Setting the band gap of CsCl (CsCl type) by varying the share of Cl replaced by I

The aim is the share of Cl replaced by I at which CsCl (CsCl type) has a band gap of 4.7 eV, to within 0.1 eV. Calculations use PBE in SIESTA. The choice is limited to 0, 25, 50, 75 and 100 %, since calculations are possible at these settings and at no others.

The search begins at 75 %, with a result of 4.1 eV. Since the result is too low and a single run says nothing about direction, 25 % is tried next. The result is 4.7 eV. Since the result is within the tolerance, the search ends.